Which of these 14 crystals of four elements has a minimum direct gap of 1.11 eV, within 0.09 eV? We calculate the minimum direct gap for one candidate at a time, using rVV10 in Quantum ESPRESSO 7.5. Before these calculations, the crystal structures had been relaxed with a different method, PBE+D3(BJ). Here is the mean atomic mass of each candidate, which is already known:

| candidate | structure | mean atomic mass (u) |
|---|---|---|
| AlGa2B3N6 | Amm2 | 23.6 |
| W3MoSe7S | P3m1 | 102.7 |
| LaNbBr2N2 | Pmm2 | 69.9 |
| Al4TeSeS2 | P3m1 | 47.3 |
| Zr3SnSe7S | P3m1 | 81.4 |
| BiSbTeSe2 | R-3m | 123.3 |
| HfTiAs2Br2 | Pm | 89.3 |
| GaInSeS | P-6m2 | 73.9 |
| ScBiTe2S | R3m | 108.2 |
| ScBiTeSe2 | R3m | 107.9 |
| Ga4TeSeS2 | P3m1 | 68.7 |
| ZrP2H2O6 | P-3m1 | 22.8 |
| WMoTe2Se2 | Imm2 | 115.5 |
| BiSb3Te3Se3 | R3m | 119.4 |

Earlier results for crystals of four elements show that those with a higher mean atomic mass mostly have a smaller minimum direct gap. We use this to guide our choice.

First we calculate ScBiTeSe2 and get a minimum direct gap of 0.71 eV.

That is too low, so next we try a crystal with a lower mean atomic mass: W3MoSe7S, whose mean atomic mass is 102.7 u. It gives 1.13 eV.

This is close enough to 1.11 eV: W3MoSe7S gives 1.13 eV. In total, we made two runs.